I want the share of Si replaced by C at which the Debye temperature of Si (diamond) reaches 1724 K, within 80 K. I calculate it with PBEsol in Quantum ESPRESSO. The available settings are 0, 62.5, 87.5 and 100 %, and nothing in between.

Starting point 62.5 %. Result: 1281 K.

Too low. One run does not show which way to go, so I try 0 %. It gives 625 K.

Further from the target than before. I switch sides and run 100 %, which gives 2230 K.

The results at 62.5 % and 100 % bracket the target. At 87.5 %, between them, I get 1725 K.

That meets the target of 1724 K, and I end the search.

Interpolating between runs, I expect exactly 1724 K at about 87.4 %.